Finding the thickness of a film with (110) faces at which AlN (rock salt) attains a chosen surface energy

I sought the thickness of a film with (110) faces at which the surface energy of AlN (rock salt) reaches 3.794 J/m² within 0.020 J/m², using PET-MAD-S 1.6 calculations in UPET 0.3.1. Calculations can be carried out only at the following settings: 4.3, 7.2, 10.1 and 12.9 Å.

I began at 10.1 Å and obtained 3.436 J/m². With the result below the target and no direction yet known, I tried 7.2 Å next, which gave 3.492 J/m². This step went the right way but fell short, so the next run used 4.3 Å. It gave 3.785 J/m². The result agrees with the target within the tolerance, and the search was complete after three runs.